Biaxial strain in the (0001) plane required for a given mean nearest-neighbour distance of ScGe2BiTe5 (P3m1)

Target: mean nearest-neighbour distance of ScGe2BiTe5 (P3m1) equal to 2.928 Å ± 0.002 Å, varying the biaxial strain in the (0001) plane. Method: rev-vdW-DF2, run in VASP 6.6.1. Only the settings -3, -2, -1 and 0 % can be computed.

Run 1: at 0 %, result 2.950 Å. It is known that stretching a crystal usually moves its atoms apart. With the present value too high, the next run uses -2 % and gives 2.929 Å. The tolerance is met, and no further runs are needed. The search took two runs.